Finding the thickness of a film with (110) faces at which SrCaTe2 (P4/mmm) has the desired band gap

At what thickness of a film with (110) faces does the band gap of SrCaTe2 (P4/mmm) reach 1.77 eV, within 0.01 eV? This is determined by calculations with LDA in GPAW. The crystal structures had been relaxed beforehand with a different method, r2SCAN. Runs can be carried out at the following settings only: 9.7, 12.9, 16.2 and 19.4 Å.

The first run, at 12.9 Å, gives 1.73 eV. Since the result lies below the target and the direction is not yet known, a second run is made at 16.2 Å, giving 1.68 eV. The last step led away from the target. Turning to the other side, the run at 9.7 Å gives 1.77 eV. This is within the tolerance, and the search ends here.